The aim is to identify the share of Cd replaced by Mg for which ZnCdO2 (P3m1) exhibits a transverse speed of sound of 2.39 km/s within 0.06 km/s. The calculations employ PBE as implemented in the unnamed code. Calculations could be carried out only at 0, 33.3, 66.7 and 100 %.

A first calculation is made at 66.7 %, giving 2.83 km/s. The value lies above the target. To establish the direction of change, a second run at 33.3 % is made, giving 2.42 km/s. With this result inside the tolerance, the search is complete after two runs in total.